The goal is a maximum zone-centre phonon frequency without LO shift of 327 cm⁻¹, within 20 cm⁻¹. There are 16 crystals of four elements to choose from, and each is calculated with r2SCAN in the unnamed plane-wave code only when needed.

For each candidate, the mean nearest-neighbour distance was obtained in earlier calculations. The values are collected here.

```
candidate            mean nearest-neighbour distance (Å)
Ag2HIO (Pnma)                                     1.8239
La2SbClF2 (P4mm)                                  2.7322
GaIn2BiO6 (R3)                                    2.0736
BaCaTi2O6 (I-42m)                                 2.1000
Zr2TiSiO8 (Cmmm)                                  1.8856
Zn3Cd2SeS4 (R3m)                                  2.3946
GaIn5SbAs5 (P3m1)                                 2.6193
K2GaInS4 (I-4)                                    2.5250
Na4Cd2CS2 (P4/mmm)                                2.6088
NaLaZr2O6 (Imm2)                                  2.1485
Na2GaInS4 (I-4)                                   2.4286
Li2NbBiO6 (R-3)                                   1.9670
LiAl3As2Se2 (P-4m2)                               2.4478
Al3GaInP5 (R3m)                                   2.3811
In3BAs2P2 (R3m)                                   2.3677
Zn2Cd3Hg3Se8 (Cmm2)                               2.5427
```

Among crystals of four elements, earlier results show that a larger mean nearest-neighbour distance mostly goes with a lower maximum zone-centre phonon frequency without LO shift. We use this to choose the next candidate.

The first candidate is Ag2HIO, with a maximum zone-centre phonon frequency without LO shift of 3746 cm⁻¹. Since the result is too high, we pick a crystal with a larger mean nearest-neighbour distance, namely La2SbClF2 (2.7322 Å), and get 285 cm⁻¹. Taking a straight line through the last two points, the target falls at a mean nearest-neighbour distance of about 2.7212 Å. Nearest among the rest is GaIn5SbAs5 at 2.6193 Å, giving 241 cm⁻¹. Contrary to the rule of thumb, the result for GaIn5SbAs5 lies further from the target, which shows that mean nearest-neighbour distance is not all that matters. We carry on. Since the result is too low, we pick a crystal with a smaller mean nearest-neighbour distance, namely Na4Cd2CS2 (2.6088 Å), and get 331 cm⁻¹. This crystal matches the target of 327 cm⁻¹ within the tolerance, so it is the one we were looking for.